The aim here is to find the pressure at which Rh (fcc) has a Fermi velocity of 6.44 ×10⁵ m/s, within 0.01 ×10⁵ m/s. The Fermi velocity was calculated with PBEsol in VASP. Only the settings 0, 2.5, 5, 7.5 and 10 GPa are accessible in these calculations.

At 0 GPa, the first calculation yields 6.25 ×10⁵ m/s. Because the first run was made at an extreme setting and its value came out too low, the search can move in one direction only. With 2.5 GPa, the result is 6.32 ×10⁵ m/s. Fitting a straight line to the last two points gives an estimate of about 6.8 GPa. The next run is at the nearest available setting, 7.5 GPa, and gives 6.46 ×10⁵ m/s. Since the target falls between the values at 2.5 GPa and 7.5 GPa, we chose 5 GPa, which lies between them. This gives 6.39 ×10⁵ m/s. No available setting meets the tolerance. The results for 5 GPa and 7.5 GPa, which are neighbours, bracket the target of 6.44 ×10⁵ m/s, and of the two, 7.5 GPa comes closest with 6.46 ×10⁵ m/s. Linear interpolation puts the target at about 6.8 GPa.